We determine at what share of B replaced by Al the mean nearest-neighbour distance of B3BiO6 (C2) comes to 1.642 Å within a tolerance of 0.020 Å. The calculations are carried out with PBEsol in VASP 6.6.1. The setup permits computations at 0, 33.3, 66.7 and 100 %, and no further settings are included in the series.

At 33.3 %, the starting point of the search, the result is 1.481 Å. The first value is below the target, and to learn which direction to take, we perform a second run at 66.7 %, where the result is 1.637 Å. Since this falls inside the tolerance, the search ends, after two runs in total.